The density of AlN (wurtzite) as a function of the biaxial strain in the (0001) plane

The question here is at which biaxial strain in the (0001) plane the density of AlN (wurtzite) comes to 3.389 g/cm³, to within 0.005 g/cm³. Calculations with LDA in CP2K are used to find it. Only the following settings can be computed: -0.75, 0, +0.75 and +1.5 %.

We start with 0 % and obtain 3.354 g/cm³. The result is too low. Physics helps with the next choice here: stretching a crystal usually lowers its density. Following this, we move to -0.75 %, which gives 3.391 g/cm³. This value is close enough to the target, so the search is finished.